Searching crystals that contain carbon for a given density of states near the Fermi level

The question is which of 8 crystals that contain carbon has a density of states near the Fermi level of 0.16 states/eV per atom, within 0.01 states/eV per atom. The density of states near the Fermi level is calculated with rVV10 in the unnamed plane-wave code, for one candidate at a time. The following table collects known values. It lists the mean nearest-neighbour distance of each candidate, as found in earlier calculations.

| candidate | structure | mean nearest-neighbour distance (Å) |
|---|---|---|
| TaSi2C3 | P3m1 | 1.87 |
| Si2GeC3 | P3m1 | 1.83 |
| Ge2C3 | R-3m | 1.79 |
| TiSi2SnC2 | P3m1 | 2.09 |
| V3GeSnC3 | P3m1 | 2.08 |
| LiHgB2C2 | P-3m1 | 1.92 |
| SiPb3C2 | P3m1 | 2.24 |
| AlBSeC | P3m1 | 2.09 |

The choice is guided by earlier results. For crystals that contain carbon, those with a larger mean nearest-neighbour distance mostly show a higher density of states near the Fermi level.

The first calculation is for AlBSeC. Its density of states near the Fermi level is 0.28 states/eV per atom. Since this is too high, LiHgB2C2 is chosen next. Its mean nearest-neighbour distance, 1.92 Å, is smaller. It gives 0.24 states/eV per atom. This is too high. So the next candidate should have a smaller mean nearest-neighbour distance. It is Si2GeC3, with a mean nearest-neighbour distance of 1.83 Å. It gives 0.16 states/eV per atom. This crystal is the one sought. The search took three runs.